### Screening crystals of space group R3m that contain iridium by density

Search over 15 crystals of space group R3m that contain iridium for a density of 8.34 g/cm³, within 0.40 g/cm³. One PET-OMat-S calculation per candidate, run in UPET. Each candidate's mean atomic mass is known in advance, as follows:

| candidate | mean atomic mass (u) |
|---|---|
| MgIrP2 | 69.6 |
| Co2IrRuSi8 | 53.0 |
| V2CoIrSi8 | 48.1 |
| CoIr2Ru2 | 129.1 |
| CoIrRu2Si8 | 56.5 |
| Al2Cd4AgIr | 100.5 |
| MgIrSb2 | 115.0 |
| Li3Hf2Ir3B | 107.3 |
| V2Ir9W | 168.0 |
| CoNiPdIrSi8 | 53.4 |
| Zn2AuIrGe2 | 110.9 |
| TiTaNb2Ir8 | 162.7 |
| Sc3HfIr8 | 154.3 |
| BaNiIr2 | 145.1 |
| LaCe2Ir9 | 179.1 |

Earlier results for crystals of space group R3m that contain iridium show that those with a higher mean atomic mass mostly have a higher density. This guides the choice of the next candidate.

The search starts at LaCe2Ir9, which gives a density of 16.24 g/cm³.

To bring the value down, Li3Hf2Ir3B is chosen for its lower mean atomic mass (107.3 u). Result: 12.78 g/cm³.

Above target. Next is MgIrP2, with a lower mean atomic mass of 69.6 u: 5.52 g/cm³.

Too low. Al2Cd4AgIr, whose mean atomic mass is 100.5 u, is higher in mean atomic mass and gives 8.13 g/cm³.

This crystal meets the target within the tolerance. The search stops here.